Worked exercise: from a list of 9 crystals of three elements, identify one with a formation energy of -0.629 eV/atom, give or take 0.070 eV/atom. The calculations use PBEsol in Quantum ESPRESSO 7.5 and are done one by one.

For each candidate the mean nearest-neighbour distance has been calculated before, and the values are listed in the table.

```
candidate	structure	mean nearest-neighbour distance (Å)
Na3CrI6	P-31c	2.853
ScAl3O6	R3	1.888
SrCd3O4	Pm-3m	2.405
Pt2BiP3	P2_1	2.357
ScSbO4	P-4m2	2.038
MnFe2Co	P3m1	2.380
CaSO4	F-43m	1.598
Mn3RuS8	R-3	2.256
ZrTi7Si8	Amm2	2.593
```

For crystals of three elements, earlier results indicate that the formation energy is mostly higher where the mean nearest-neighbour distance is larger. We let this steer the search.

1. The first candidate is SrCd3O4, whose formation energy comes out at -1.475 eV/atom.
2. The result is below the target. The next candidate should have a larger mean nearest-neighbour distance, and ZrTi7Si8, at 2.593 Å, gives -0.610 eV/atom.

That matches the target of -0.629 eV/atom, so this crystal is the one sought.